# Lattice parameter c of Mg (hcp) as a function of pressure

This section determines, by PET-MAD-S 1.6 calculations in UPET, the pressure that brings the lattice parameter c of Mg (hcp) to 5.110 Å within 0.003 Å. Runs can be performed at 0, 0.5, 1 and 1.5 GPa, and at no other setting.

At 0 GPa the calculation yields 5.174 Å. Present result: too high. Relevant relation: pressure usually shortens the lattice parameters. Next setting: 0.5 GPa. Result at 0.5 GPa: 5.152 Å.

From the last two runs a linear estimate gives about 1.45 GPa, so the next run is at 1.5 GPa, the nearest setting to it. It returns 5.109 Å. The deviation from 5.110 Å is within the tolerance. The search is complete after three runs.